# Finding the strain along [001] under uniaxial stress that gives TiWO4 (Cmmm) the wanted uniaxial stress

At which strain along [001] under uniaxial stress does the uniaxial stress of TiWO4 (Cmmm) reach -2.696 GPa, within 0.300 GPa? To answer this, we ran PBE calculations in CP2K. Runs exist for -1, -0.5, +0.5 and +1 % and for no other settings.

The search begins at -0.5 %, with a result of -1.425 GPa. The value so far is too high. Since more stretching needs more tensile stress, the next setting to try is -1 %, which gives -2.835 GPa. This lands within the tolerance around the target of -2.696 GPa, so no further runs are needed. Between the runs, an interpolated estimate for exactly -2.696 GPa is about -0.951 %.